From a set of 11 films that contain scandium, a crystal with an ionisation energy of 3.878 eV is sought, with a tolerance of 0.100 eV. The ionisation energy is computed for one candidate at a time using r2SCAN in VASP.

For all candidates, the band gap has already been calculated. The values are collected below.

\begin{tabular}{lrrr}
\hline
candidate & crystal structure & film & band gap (eV) \\
\hline
ScOF(010) & P2\_1/c & 5.1 Å & 3.09 \\
YScO3(010) & P2\_1/m & 5.6 Å & 3.53 \\
Sc4AlN5(010) & Immm & 4.4 Å & 1.21 \\
Sc2TaNbO8(001) & Immm & 10.3 Å & 2.46 \\
MgScGa(110) & half-Heusler & 9.0 Å & 0.28 \\
ScInN2(11-20) & P3m1 & 8.9 Å & 1.54 \\
YScInN3(010) & Imm2 & 7.0 Å & 1.60 \\
YScN2(100) & P4/nmm & 6.7 Å & 1.30 \\
ScAlN2(11-20) & R3m & 9.8 Å & 2.36 \\
ScNbO4(001) & P2/c & 10.1 Å & 3.47 \\
Sc3In2N5(010) & Immm & 9.1 Å & 1.67 \\
\hline
\end{tabular}

The selection of candidates is guided by earlier results for films that contain scandium, in which a larger band gap mostly goes with a higher ionisation energy.

For YScN2(100), the first crystal considered, the calculation gives 3.180 eV. The value lies below the target. The search therefore moves to Sc3In2N5(010), whose band gap of 1.67 eV is larger, and obtains 4.079 eV. The straight line through the two latest results reaches the target at a band gap near 1.59 eV. YScInN3(010), whose band gap of 1.60 eV is the closest among those left, gives 3.947 eV. With this result the search is complete after three runs. The crystal matches 3.878 eV within the tolerance.